Here the change in volume per atom of Hf2TiN2O (I4/mmm) should come out at −4.409 %, within 0.200 %. The unknown is the pressure. We search for it with PET-OMat-S runs in UPET. We can only run the calculations at 4, 8, 12 and 16 GPa.

To begin, we take 16 GPa. This yields −5.763 %. The first setting was the outermost one available. Its value was too low. So the remaining choices all lie on one side. We try 8 GPa next and obtain −3.085 %. A straight line through the last two runs reaches the target at about 12.0 GPa. The nearest setting available is 12 GPa. It gives −4.458 %. That lies within the tolerance. The search is complete after three runs.